Which of 13 crystals of space group Cmmm has a formation energy of −0.5307 eV/atom, within 0.1000 eV/atom? To find out, the formation energy is calculated with MACE-MPA-0 in MACE for one candidate at a time.

Earlier calculations provide the mean nearest-neighbour distance of every candidate. These values are collected in the following table.

```
candidate,mean nearest-neighbour distance (Å)
ZrHf2N,2.2338
Ba2CaTi3O9,2.1429
Ge3PbTe4,3.0330
La3TiBi2O9,2.1786
CuPt,2.6177
Fe5Pt2Ru,2.6246
Sc2AlGa,2.9625
NbV,2.6863
TiIrO4,1.9977
Hf4CN,2.2524
Ge3SnO8,1.9268
SiGe3O8,1.8443
ScTi3O4,2.1671
```

We know from earlier results that, within crystals of space group Cmmm, a larger mean nearest-neighbour distance usually comes with a higher formation energy, and we let this guide the choice.

Our first calculation is for La3TiBi2O9, and the result is −2.3382 eV/atom.

To raise the value, the next candidate is Sc2AlGa, with a larger mean nearest-neighbour distance, namely 2.9625 Å. Its result is −0.5147 eV/atom.

Since the result falls within the tolerance, the search ends with this crystal.